InH2F (P4/mmm): the strain along [001] under uniaxial stress required for a given uniaxial stress

The question was at which strain along [001] under uniaxial stress the uniaxial stress of InH2F (P4/mmm) reaches -3.656 GPa, within 0.300 GPa. It was answered by calculations with PBEsol in Quantum ESPRESSO. No runs can be made at settings other than -1.5, -0.75, +0.75 and +1.5 %.

A value of 1.640 GPa was obtained from the first run, at +0.75 %.

So far the value is too high. The next setting, -1.5 %, was picked on the side indicated by the fact that more stretching needs more tensile stress, and it gave -3.680 GPa. The target of -3.656 GPa is met within the tolerance, so no further runs were needed.